Which of 13 crystals that contain aluminium has an effective hole mass of 1.3 mₑ, within 0.1 mₑ? The effective hole mass is calculated for one candidate at a time with AM05 in SIESTA. From earlier calculations, the candidates have the following band gaps.

| candidate | structure | band gap (eV) |
|---|---|---|
| AlCd2AuTe4 | I-42m | 0.49 |
| Al5GaSb2As4 | P1 | 1.05 |
| AlGa3SbAs3 | Cm | 0.35 |
| AlGa2N3 | Cm | 2.59 |
| Al5AsP4 | R3m | 1.26 |
| AlGaO3 | R3c | 3.66 |
| GaAlP2 | P-4m2 | 1.53 |
| AlInP2 | P-4m2 | 1.42 |
| AlIn2As3 | Imm2 | 0.40 |
| Y2ScAlO6 | P-6m2 | 3.15 |
| Al2GaInP4 | P-4m2 | 1.57 |
| Al6GaAs6N | Cm | 0.61 |
| Ba2NbAlO6 | Fm-3m | 2.97 |

Candidates are selected according to a trend among crystals that contain aluminium: earlier results show that a larger band gap mostly goes with a larger effective hole mass. For Ba2NbAlO6, the first candidate, the effective hole mass comes out as 1.1 mₑ. Since the value is too low, AlGaO3 follows, with its larger band gap of 3.66 eV. The result is 1.5 mₑ. From the last two results, a linear estimate gives a band gap of about 3.32 eV. The closest candidate left is Y2ScAlO6 (3.15 eV), which gives 1.3 mₑ. It is thus the crystal sought, found after three runs.